We want to find the share of Si replaced by Ge at which the lattice parameter a of WSi2 (I4/mmm) reaches 4.545 Å, within 0.008 Å. To answer this, we run calculations with r2SCAN in the unnamed plane-wave code. The calculations are possible at 0, 12.5, 62.5, 87.5 and 100 % and at no other setting.

We begin with a run at 87.5 %, which gives 4.683 Å. This is too high, and one run does not show which way to move, so we make a second run at 62.5 %. It gives 4.643 Å. A straight line through the last two runs reaches the target at about 1 %. The nearest available setting is 0 %, which gives 4.542 Å. This lies within the tolerance of the target, so the search ends after three runs.

To keep track of the steps, the table below sets out every run in the order in which it happens.

```
share replaced (%)  a (Å)
87.5                4.683
62.5                4.643
0                   4.542
```